## A chosen mean nearest-neighbour distance sought among crystals that contain nickel

Calculations with PBEsol in GPAW, one candidate at a time, look for a mean nearest-neighbour distance of 2.420 Å within 0.006 Å among 14 crystals that contain nickel. Already known mean atomic mass per candidate:

```
candidate    structure  mean atomic mass (u)
Fe4Ni             C2/m                 56.41
LaNi2Si           R-3m                 71.10
ZrNbNi2             Pm                 75.38
FeNi2Sn3          Cmmm                 88.23
AlNi           WC type                 42.84
Ni2AgSn2          P3m1                 92.54
Ni3Ag3Sn2         Amm2                 92.14
AlGaNi2        Heusler                 53.52
Ti3NiSi4            Pm                 39.33
Al4Ni3              Cm                 40.57
CdNi2Ru        Heusler                 82.72
Fe8Ni3Pt         P-3m1                 68.16
FeCo2Ni2Pt3       P4mm                109.54
Ni2AsP           P-6m2                 55.82
```

In earlier results for crystals that contain nickel, mean atomic masses and mean nearest-neighbour distances mostly rise together: a higher mean atomic mass usually means a larger mean nearest-neighbour distance. This guides the choice.

1. The first candidate, Ni2AsP, gives 2.354 Å.
2. Below the target, so a higher mean atomic mass is tried next. ZrNbNi2, at 75.38 u, gives 2.552 Å.
3. Linear estimate for mean atomic mass: about 62.34 u. Next Fe8Ni3Pt, the nearest remaining at 68.16 u: 2.501 Å.
4. By a straight line through the last two results, the target lies near a mean atomic mass of 56.69 u. Fe4Ni, at 56.41 u, comes nearest and gives 2.421 Å.

Match found after four runs: this crystal meets 2.420 Å within tolerance.